At which pressure does the lattice parameter a of Ti (hcp) reach 2.906 Å, within 0.005 Å? Calculations with MEAM in LAMMPS 22 Jul 2025 answer this. Only the settings 0, 5, 10 and 15 GPa are available for runs.

The first run, at 0 GPa, gives 2.945 Å. With the value too high, the search moves toward 5 GPa because pressure usually shortens the lattice parameters. That run gives 2.903 Å. The result lies within the tolerance of the target, and the search stops after two runs. An exact value of 2.906 Å would lie at about 4.64 GPa, by interpolation.